Among 8 crystals that contain zinc, one with an elastic constant C12 of 52 GPa (tolerance 3 GPa) is sought. Each candidate is calculated in turn with PBE+D3(BJ) in VASP.

The table lists the mean nearest-neighbour distance of every candidate, as known from earlier calculations.

| candidate | structure | mean nearest-neighbour distance (Å) |
|---|---|---|
| Zn2BrCl3 | P3m1 | 2.501 |
| ZnS | zinc blende | 2.329 |
| ZnO | zinc blende | 1.990 |
| ZnGeN2 | R3m | 1.880 |
| ZnSe | zinc blende | 2.452 |
| ZnTe | zinc blende | 2.636 |
| Zn3Te2Se | P3m1 | 2.542 |
| Zn2NCl | R3m | 2.053 |

Guide: for crystals that contain zinc, earlier results show a lower elastic constant C12 mostly where the mean nearest-neighbour distance is larger.

1. Start with ZnS: 63 GPa.
2. Above the target, so a larger mean nearest-neighbour distance is needed: ZnSe, at 2.452 Å, gives 52 GPa.

So this crystal is the one sought.